The task is to determine at which biaxial strain in the (001) plane the volume per atom of WMo (Cmmm) comes to 15.26 Å³ within 0.04 Å³. Each run is an EAM calculation in LAMMPS 22 Jul 2025. Only the settings -4.5, -3, -1.5 and 0 % are open to calculation, so the search proceeds over this list alone.

The first run, at 0 %, gives 15.84 Å³. At this stage the value is too high. It is known that stretching a crystal usually gives it more volume, and so the setting -1.5 % should bring the value closer to the target. The run gives 15.56 Å³. The straight line through the two latest runs meets the target at about -3.1 %. Taking the nearest available setting, -3 %, we find 15.27 Å³. This falls within the tolerance, and with it the search ends after three runs in all.